# A search over pressure for a chosen elastic constant C11 of Al (fcc)

Calculations with PBE in VASP 6.6.1 were used to determine at which pressure the elastic constant C11 of Al (fcc) came to 146 GPa, within 3 GPa. Only the settings 0, 2.5, 5 and 10 GPa were available for the runs.

The search began at 0 GPa, which gave 115 GPa. At the outermost setting the value was too low. This left the settings on one side only, and of these 5 GPa was taken next. It gave 148 GPa. The result lay within the tolerance of the target, so the search for 146 GPa was complete after two runs.